Among 10 crystals that contain niobium, I looked for one with a density of 6.676 g/cm³ within 0.200 g/cm³, calculating the density with HSE06 in the unnamed plane-wave code for one candidate at a time. For all candidates the mean atomic mass is available beforehand. I list it in the following table.

| candidate | structure | mean atomic mass (u) |
|---|---|---|
| NbWMo2 | P4/mmm | 117.2 |
| NbRh3 | Cu3Au type | 100.4 |
| TiNbSi4 | F222 | 42.2 |
| TiNbPd14 | Cmmm | 101.9 |
| NbMo3 | Immm | 95.2 |
| Rb2KTa2NbO9 | P3m1 | 53.9 |
| NbAs | I4_1md | 83.9 |
| NbBiO4 | Cmc2_1 | 61.0 |
| NbCo2Rh | P4/mmm | 78.4 |
| TiNb2GeC4 | P3m1 | 44.3 |

The choice of candidates was guided by earlier results for crystals that contain niobium, in which a higher mean atomic mass was mostly accompanied by a higher density.

1. I began with NbWMo2 and found a density of 12.165 g/cm³.
2. With the result too high, I selected NbBiO4, which has a lower mean atomic mass of 61.0 u. It yielded 7.249 g/cm³.
3. A linear estimate from the last two results places the target near a mean atomic mass of 54.4 u. The nearest remaining candidate is Rb2KTa2NbO9, with 53.9 u, which gave 6.798 g/cm³.

This matches the target of 6.676 g/cm³ within the tolerance, so the search ended here after three runs.